Which of the crystals that contain oxygen has the wanted effective electron mass

Among 15 crystals that contain oxygen, which has an effective electron mass of 1.3 mₑ? We accept a deviation of 0.1 mₑ. The effective electron mass comes from PBEsol calculations in FLEUR MaX-R8.1, one candidate at a time. PBE was used for the relaxation that preceded these calculations.

We already know the minimum direct gaps from earlier calculations. They are:

| candidate | structure | minimum direct gap (eV) |
|---|---|---|
| Ba2ZrTiO6 | Fm-3m | 2.269 |
| LaLuO3 | I4/mcm | 2.269 |
| ScInCu2O4 | P-3m1 | 0.879 |
| BaZrO3 | cubic perovskite | 3.316 |
| ScInO3 | P6_3/mmc | 2.114 |
| Si3SnO8 | Immm | 3.199 |
| HfO2 | rutile | 3.800 |
| AlInO3 | R32 | 2.515 |
| Sc2O3 | P-3m1 | 3.824 |
| Li2NbBiO6 | R-3 | 1.518 |
| HfGeO4 | P-42_1m | 2.230 |
| LaYAl2O6 | R32 | 4.522 |
| ZrO2 | fluorite | 3.647 |
| NaBiO2 | R-3m | 1.491 |
| AlIn3O6 | Cm | 0.919 |

For crystals that contain oxygen, earlier results show that a larger minimum direct gap mostly goes with a larger effective electron mass. This guides the choice. The first candidate is BaZrO3. Its effective electron mass comes out as 0.5 mₑ. That is too low. So we take a crystal with a larger minimum direct gap: LaYAl2O6, at 4.522 eV. It gives 1.3 mₑ. The target was 1.3 mₑ, and this crystal meets it. We stop after two runs.